Calculations with PBEsol+D3(BJ) in SIESTA were used to find the pressure at which the density of MgCu2F12 (P-4m2) came to 3.419 g/cm³, to within 0.008 g/cm³. Runs were available for 0, 0.5, 1 and 2 GPa, and only for these.

The run at 1 GPa came first and yielded 3.443 g/cm³. 0 GPa was run next and gave 3.353 g/cm³. It lay on the side indicated by physics, since pressure raises the density and the value so far had been too high. Taking a straight line through the previous two runs, the target lay at about 0.73 GPa. 0.5 GPa was the nearest setting available and gave 3.404 g/cm³. Neither 0.5 GPa nor 1 GPa gave a result within the tolerance, although the target of 3.419 g/cm³ lay between their results and no available setting lay between them. The closest result was 3.404 g/cm³, for 0.5 GPa. A straight line between the two results reached the target at about 0.69 GPa.